## Selecting from crystals that contain platinum by minimum direct gap

Which of 13 crystals that contain platinum has a minimum direct gap of 1.70 eV, within 0.09 eV? We calculate the minimum direct gap with HSE06 in VASP, one candidate at a time. These calculations use structures relaxed earlier with r2SCAN.

The table gives the known mean atomic mass of each candidate.

```
candidate     structure  mean atomic mass (u)
K2PtCl6           Fm-3m                 54.00
Cs2PtH3F3          Fmm2                 57.88
SrPt2PbO6         P-6m2                 78.10
Cs2PtI6           Fm-3m                135.81
TaAlPt     half-Heusler                134.34
Rb2Pt3S4           Fmmm                 98.27
PtS            P4_2/mmc                113.57
PtSbAs            P2_13                130.59
NbGaPt     half-Heusler                119.24
PtO            P4_2/mmc                105.54
Cs2PtBr6          Fm-3m                104.48
Cs2PtC2           P-3m1                 96.98
TiPt2SnS8          C2/m                 67.77
```

Among crystals that contain platinum, earlier results show that a higher mean atomic mass mostly goes with a smaller minimum direct gap. This guides the choice.

The candidate NbGaPt goes first and gives 1.09 eV. Since the value is too low, we choose Cs2PtBr6, whose mean atomic mass is lower at 104.48 u. Its result is 2.40 eV. By a straight line through the last two results, the target lies near a mean atomic mass of 112.37 u. Closest among those left is PtS with 113.57 u, and it gives 1.70 eV. This is the crystal sought. The search takes three runs in all.